The strain along [11-20] under uniaxial stress that gives TaPb2BiO6 (R-3) a chosen volume per atom

For TaPb2BiO6 (R-3), the aim is to locate the strain along [11-20] under uniaxial stress at which the volume per atom equals 15.55 Å³ within 0.01 Å³. The runs below were done with MACE-MPA-0 in MACE 0.3.16. For this question the available runs cover -2, -1, 0, +1 and +2 % only.

A first calculation at 0 % returns 15.62 Å³.

So far the result is too high. It is known that stretching a crystal usually gives it more volume, so −2 % is the natural next step, and it gives 15.55 Å³. At −2 % the calculation gives 15.55 Å³, which is close enough to 15.55 Å³. In all, two runs were needed.